At what pressure does the band gap of MoS2 (P6_3/mmc) come to 0.75 eV (within 0.01 eV)? To find out, we ran PBE+D3(BJ) calculations in the unnamed plane-wave code. Runs can only be done at the following settings: -2, -1, 0, 0.3, 0.7, 1.5, 3, 5, 7.5 and 10 GPa.

Starting at 0 GPa, we get 0.77 eV.

The value is too high, but one run does not show the direction. We try 0.3 GPa next and get 0.75 eV.

This is close enough to the target of 0.75 eV, which ends the search after two runs.